Locating a prescribed band gap within a set of crystals that contain tin

The question is which of 12 crystals that contain tin has a band gap of 1.27 eV, to within 0.10 eV. Candidates are calculated one after the other with HSE06 in the unnamed plane-wave code. Before these calculations, all structures had been relaxed with r2SCAN. The table below lists the candidates together with their mean atomic mass, which is already known.

| candidate | structure | mean atomic mass (u) |
|---|---|---|
| In2Au2Sn | P-3m1 | 148.46 |
| RuSn2 | I4/mcm | 112.83 |
| Na2BeSnS4 | I-4 | 37.74 |
| MgSiSnO5 | Amm2 | 31.39 |
| Si3Sn | I4/mmm | 50.74 |
| CaCu2Sn2 | P4/nmm | 80.92 |
| SnO2 | P4_2/nmc | 50.24 |
| ZnAu2SnTe4 | I-42m | 136.05 |
| HfSnPb2O6 | P4/mmm | 80.76 |
| SrSn2PbO6 | P4/mmm | 62.82 |
| Mg2PtSn | P6_3/mmc | 90.60 |
| Si5Ge2Sn | Cm | 50.55 |

Earlier results for crystals that contain tin show that the mean atomic mass and the band gap mostly move in opposite directions. This trend guides the choice of candidates. First, ZnAu2SnTe4 is examined. Its band gap is 0.00 eV. Since the result is too low, a candidate with a lower mean atomic mass is chosen. RuSn2 has a mean atomic mass of 112.83 u and gives 0.00 eV. The target lies above this value. The next crystal should have a lower mean atomic mass, and CaCu2Sn2, at 80.92 u, is chosen. Its result is 0.00 eV. This result is too low. A crystal with a lower mean atomic mass is taken next. This is Si5Ge2Sn, with a mean atomic mass of 50.55 u, and it gives 0.90 eV. Drawing a straight line through the two latest results gives a mean atomic mass of roughly 38.06 u. Among those left, Na2BeSnS4 lies nearest, at 37.74 u. It yields 3.45 eV. A linear estimate from the last two results places the target near a mean atomic mass of 48.69 u. The closest remaining candidate is SnO2, at 50.24 u. Its result is 2.62 eV. The search ends without a match. The results so far and the rule that guided the search put the mean atomic mass of the wanted crystal between 50.24 u and 50.55 u. None of the untried candidates falls in that range. The closest result was that of Si5Ge2Sn, at 0.90 eV.